## Tuning the volume per atom of AlGa2As3 (P3m1) by biaxial strain in the (0001) plane

Goal: a volume per atom of 23.6 Å³ (within 0.1 Å³) for AlGa2As3 (P3m1), reached by changing the biaxial strain in the (0001) plane. Calculations were done with PBEsol in VASP. Runs were only possible at -1.2, 0, +1.2 and +2.4 %.

A first run was made at +1.2 % and gave 23.2 Å³. Because stretching a crystal usually gives it more volume and the last result was too low, the next setting followed directly: +2.4 %. Its run gave 23.6 Å³. It lay within the tolerance, and the search stopped there.